We sought the pressure at which the mean nearest-neighbour distance of MoP (WC type) reaches 2.4430 Å, within 0.0020 Å, using PBE calculations in VASP. Only the settings 0, 2.5, 5 and 10 GPa are accessible in the present set of runs.

Starting from 0 GPa, we obtain 2.4604 Å. At this stage the result was too high. It is known that pressure usually brings the atoms closer together, so 5 GPa was chosen next, giving 2.4433 Å. No further settings were tried, as this value falls within the tolerance. The search thus required two runs.